The question here is which of 9 crystals of space group Amm2 reaches a maximum zone-centre phonon frequency without LO shift of 489 cm⁻¹, within 10 cm⁻¹. Candidates are calculated one after the other with r2SCAN, using GPAW 26.7.0. The following table collects the mean nearest-neighbour distance of the candidates, as found in earlier calculations.

```
candidate	mean nearest-neighbour distance (Å)
SiGe	2.3861
Si7Sn	2.3844
Ga3InAs4	2.4796
Mg3ZnTeSe2S	2.5304
AlB3Sb4	2.3322
AlB3As4	2.1321
AlGaIn2Sb4	2.7114
Si5Ge3	2.3821
ZnHg3TeSe2S	2.5847
```

Among crystals of space group Amm2, earlier results suggest that the maximum zone-centre phonon frequency without LO shift mostly falls as the mean nearest-neighbour distance rises. The search uses this to choose the next candidate.

1. Mg3ZnTeSe2S is calculated first, with a result of 327 cm⁻¹.
2. That is below the target. The next candidate therefore has a smaller mean nearest-neighbour distance: Si5Ge3, at 2.3821 Å, which gives 485 cm⁻¹.

This crystal meets the target of 489 cm⁻¹, which ends the search.